Target: a mean nearest-neighbour distance of 2.847 Å for Pt3Sn (Cu3Au type), within 0.002 Å. Variable: pressure. Method: MACE-MPA-0 in MACE. Runs can be made only at 0, 2.5, 5 and 7.5 GPa. Settings in between cannot be run.

At 0 GPa, the first run gives 2.869 Å.

Because pressure usually brings the atoms closer together and the current value is too high, the next setting to try is 2.5 GPa. This yields 2.858 Å.

By a linear estimate the target lies near 5.0 GPa. The nearest setting available is 5 GPa. Result: 2.847 Å.

That meets the tolerance, and the search stops after three runs.

The table lists all runs described above, in the order they were made.

| pressure (GPa) | mean nearest-neighbour distance (Å) |
|---|---|
| 0 | 2.869 |
| 2.5 | 2.858 |
| 5 | 2.847 |